For Ti (hcp), the task is to locate the shear strain ε_xz that gives an energy above the undeformed crystal of 0.6 meV/atom, with a tolerance of 0.1 meV/atom. The runs are done with LDA in the unnamed plane-wave code. Runs exist for +0.29, +0.57, +0.86, +1.14, +1.43, +1.71 and +2 % and for no other settings, so the question has to be answered on this grid.

The search begins at +1.14 %, where the value is 0.9 meV/atom.
Our current result is too high. We know from physics that the energy rises as the crystal is deformed further. This points to +0.29 % as the next setting, and the calculation gives 0.1 meV/atom.
The target is now enclosed by the runs at +0.29 % and +1.14 %. A run at +0.86 %, in between, gives 0.5 meV/atom.
Since this lies within the tolerance, no further runs are needed. In total the search took three runs.